# Volume per atom of AsOF (Cc) as a function of biaxial strain in the (100) plane

We look for the biaxial strain in the (100) plane that brings the volume per atom of AsOF (Cc) to 17.719 Å³. A deviation of 0.050 Å³ is allowed. The method is HSE06+D3, in VASP. The choice of setting is limited to 0, +1, +2 and +3 %.

At 0 %, the first run gives 17.384 Å³. The current value is too low. Physics tells us that stretching a crystal usually gives it more volume. This points to +2 %, which gives 18.081 Å³. A straight line through the last two runs reaches the target at about +1.0 %. The nearest available setting is +1 %. It gives 17.739 Å³. This meets the target 17.719 Å³. No further runs are needed.